At which biaxial strain in the (11-20) plane does the density of BaCd2P2 (P-3m1) reach 5.378 g/cm³, within 0.008 g/cm³? Calculations with PBE in VASP answer this. Calculations can be run at -0.5, 0, +0.5 and +1 % and at no other settings.

At 0 %, the first calculation gives 5.400 g/cm³. It is known that stretching a crystal usually lowers its density. As the value so far is too high, +0.5 % is chosen next and yields 5.361 g/cm³. The results for 0 % and +0.5 % bracket 5.378 g/cm³, and no setting lies between them. Both miss the tolerance. +0.5 % is the closer, at 5.361 g/cm³. A straight line through the two results crosses the target at about +0.28 %.